The task is to find the share of F replaced by Cl that gives BaF2 (fluorite) a lattice parameter a of 7.2527 Å, to within 0.0500 Å. The lattice parameter a is calculated with PET-OMAD-S in UPET 0.3.1. Calculations can be run only at the settings 0, 25, 62.5, 75 and 100 %.

A first calculation at 62.5 % gives 6.9334 Å. With the value below the target, a probe at 25 % follows. It returns 6.5445 Å. By a linear estimate, the target lies at about 93 %. The closest setting we can use is 100 %, which gives 7.2470 Å. This value is close enough to the target of 7.2527 Å. No further run is needed.